We want to find the biaxial strain in the (0001) plane at which Zn2SeS (P3m1) has a volume per atom of 20.41 Å³, to within 0.04 Å³, using PBEsol in Quantum ESPRESSO. Runs are only possible at the following settings: -1, 0, +1 and +2 %.

The search begins at 0 %, where the value is 20.68 Å³. Our current value is too high. Physics points the way here: stretching a crystal usually gives it more volume. Following that, we moved to −1 % and obtained 20.42 Å³. This meets the tolerance, and the search is finished.